Using HSE06 in VASP, we search for the share of Ga replaced by Al that gives GaAs (zinc blende) a band gap of 1.868 eV, within 0.020 eV. Before these calculations, the structures were relaxed with a different method, r2SCAN. At settings other than 0, 25, 50, 75 and 100 %, no runs could be done.

The search begins at 25 %, and the result there is 1.690 eV. The value is too low. Since a single run does not show the direction, a second run follows at 50 %, giving 1.867 eV. The result lies close enough to 1.868 eV to count as a match, and the search stopped here.